The aim is to find the pressure at which Y2TeSe2 (I-4m2) has a minimum direct gap of 0.387 eV, to within 0.020 eV. Runs are made with PBE in CP2K. Only the following settings can be run: 0, 2, 4 and 6 GPa.

The first run, at 0 GPa, gives 0.693 eV. First run: extreme setting, value too high. Only the settings on one side remain, so 2 GPa comes next. Result: 0.587 eV. From the last two results, a straight line meets the target at roughly 5.8 GPa. The run at 6 GPa, the closest available, gives 0.380 eV. With this, the target 0.387 eV is met within the tolerance. The search is complete.